For ZnO (wurtzite), the question is which biaxial strain in the (0001) plane gives a density of 5.704 g/cm³, within 0.008 g/cm³. Calculations with PBEsol, run in Quantum ESPRESSO 7.5, are used to answer it. For this question, results exist at 0, +0.75, +1.5 and +2.25 % only.

A first calculation at +2.25 % yields 5.617 g/cm³. Because stretching a crystal usually lowers its density, a result that is too low tells us which side to search on. The next run uses +0.75 % and gives 5.690 g/cm³. The value came closer to the target but did not reach it, so the next run is at 0 %, further along. The result is 5.730 g/cm³. Between 0 % and +0.75 %, two adjacent settings, the computed value passes 5.704 g/cm³, but neither result is within the tolerance. +0.75 % is the closer one, with 5.690 g/cm³. Interpolating linearly, the target would be reached at about +0.49 %.